# Tuning the strain normal to the plane of CdI2 (P-3m1) by biaxial strain in the (0001) plane

This entry seeks the biaxial strain in the (0001) plane at which CdI2 (P-3m1) has a strain normal to the plane of −1.197 %. A deviation of 0.200 % is accepted. The runs use PBE+D3(BJ) in VASP 6.6.1. Runs are available only at the following settings: -3, -1.5, +1.5 and +3 %.

The search starts at −3 %. The value there is 2.280 %.

The result up to now is too high. The relevant fact is that a crystal that is stretched in a plane usually gets thinner across it. This points toward +1.5 %. At +1.5 % the value is −1.132 %.

This is close enough to the target. No further runs are needed.